For PtRu2 (Immm), the thickness of a film with (001) faces is sought at which the surface energy comes to 3.137 J/m², with a tolerance of 0.009 J/m². The runs are PBE calculations performed in the unnamed plane-wave code. Only the settings 4.1, 8.3, 12.4 and 16.5 Å are accessible to the calculations.

The search begins at 12.4 Å, where the value is 3.165 J/m². The first result lies above the target, but the direction in which to proceed cannot be inferred from one run. At 16.5 Å, the value is 3.173 J/m². As the previous step increased the distance from the target, the next run is made at 8.3 Å, on the opposite side, with the result 3.143 J/m². The result is within the tolerance, so the search is complete after three runs.